## Candidate search for a given electron affinity among films with (11-20) faces

Search among 10 films with (11-20) faces for an electron affinity of 3.71 eV, within 0.03 eV. Method: LDA in CP2K, one candidate per run. Geometry relaxation was done separately, with r2SCAN.

Earlier calculations give the following values of band gap for the candidates.

```
candidate,crystal structure,film,band gap (eV)
GaInAsN(11-20),R3m,7.2 Å,0.27
MgZn2Se3(11-20),P3m1,6.1 Å,2.06
Cd2SeS(11-20),P3m1,4.2 Å,2.26
Al2O3(11-20),R3m,4.5 Å,2.82
CdPbSeS(11-20),R3m,4.0 Å,1.61
MgCdTe2(11-20),P3m1,9.2 Å,2.00
La2SO2(11-20),P-3m1,8.0 Å,2.33
ZnS(11-20),R3m,3.8 Å,3.03
SiSn(11-20),wurtzite,"8.4 Å, H-capped",1.52
Ga5Sb2As2P(11-20),R3m,4.1 Å,1.29
```

For films with (11-20) faces, earlier results indicate that electron affinities mostly fall as band gaps rise. Candidates are chosen accordingly. ZnS(11-20) is calculated first: 3.21 eV. That is too low. Next comes a crystal with a smaller band gap: La2SO2(11-20), at 2.33 eV. It gives 2.00 eV. Against the rule of thumb, La2SO2(11-20) lies further from the target. So band gap does not decide alone. The search goes on. Since the value falls short of the target, the search moves to GaInAsN(11-20), whose band gap of 0.27 eV is smaller. Its result is 4.52 eV. Too high. Next is Ga5Sb2As2P(11-20), with the larger band gap of 1.29 eV, giving 3.94 eV. Linear estimate: target at band gap ≈ 1.69 eV. The closest remaining candidate, CdPbSeS(11-20) at 1.61 eV, gives 3.71 eV. This is the crystal that was sought. The search ends.